**Tuning the shortest interatomic distance of PbTe (rock salt) through the isotropic strain**

The aim here is to find the isotropic strain at which PbTe (rock salt) has a shortest interatomic distance of 3.367 Å, to within 0.005 Å, using r2SCAN in the unnamed code. Runs can be carried out at 0, +0.5, +1, +1.5, +2, +2.5 and +3 % but not in between or beyond these settings.

The first run, at 0 %, gives 3.267 Å. So far the value is too low. Since stretching the lattice lengthens the bonds, the next run moves to the side that this points to, with +1 %, and gives 3.300 Å. A straight line through the last two runs reaches the target at about +3.03 %. The nearest available setting is +3 %, which gives 3.365 Å. That is within the tolerance, so the search stops here.